Among 12 crystals that contain lead, I looked for one with a formation energy of −0.72 eV/atom, within 0.09 eV/atom. I calculated the formation energy with PBEsol in VASP, one candidate at a time. From earlier calculations I already have the volume per atom of every candidate. They are listed here:

```
candidate   structure  volume per atom (Å³)
PbSbS2       P6_3/mmc                26.353
GeSnPb2          P3m1                32.390
SnPb5O8      P4_22_12                18.004
LiPb        CsCl type                21.627
Mg4SiPbO8       F-43m                10.762
Li2GePbS4         I-4                23.535
ZrSnPb2O6        Pmm2                14.078
Zn6HgPbS8        P3m1                21.334
SnPbO3           Pnma                13.505
SnPb4S5        I4/mmm                25.274
Sr2TiPbO6        I4/m                13.174
Zn2Pb2SeS3       P3m1                26.284
```

For crystals that contain lead, the earlier data suggest a pattern: the volume per atom and the formation energy mostly rise together. So when I needed a higher formation energy, I looked at candidates with a larger volume per atom.

1. The search began with LiPb, which gave a formation energy of −0.31 eV/atom.
2. The result was above the target, so the next run was Zn6HgPbS8, with its smaller volume per atom of 21.334 Å³. It gave −0.64 eV/atom.

Since this result is within the tolerance, I stopped here. This is the crystal the search was for.